Here the question is which of 12 crystals that contain zinc gives a maximum zone-centre phonon frequency without LO shift of 577.1 cm⁻¹. A deviation of 20.0 cm⁻¹ is allowed. The maximum zone-centre phonon frequency without LO shift is calculated candidate by candidate, using MACE-MPA-0 in MACE 0.3.16.

Each candidate's bulk modulus comes from an earlier calculation. The table gathers these values.

```
candidate          bulk modulus (GPa)
ZnAlInO4 (Imma)                 159.8
TiZnCu2Te4 (Aem2)                41.6
LaZn2SbO6 (R-3)                 126.9
Zn3CdSe2S2 (R3m)                 56.5
Zn5CuO6 (P3m1)                  129.2
Mg2Zn3O5 (R3m)                  125.4
ZnCr2Ni3 (P4/mmm)               165.9
ZnCd2HgS4 (Pm)                   51.9
MgZr2ZnO6 (R3)                  138.8
ZnCu5O6 (Amm2)                   95.0
CaZn2AsP (P3m1)                  59.8
ZnCoTe2 (P3m1)                   39.2
```

Among crystals that contain zinc, a higher bulk modulus mostly goes with a higher maximum zone-centre phonon frequency without LO shift. Earlier results show this. We use it to pick the next candidate.

Start with ZnCoTe2. The calculation gives 199.3 cm⁻¹. That is too low. So the next crystal should have a higher bulk modulus. The choice is MgZr2ZnO6, with a bulk modulus of 138.8 GPa. It gives 695.6 cm⁻¹. The last two results define a straight line. That line meets the target at a bulk modulus near 115.0 GPa. So Mg2Zn3O5 is next, at 125.4 GPa. It yields 572.6 cm⁻¹. This crystal meets the target of 577.1 cm⁻¹. The search is complete.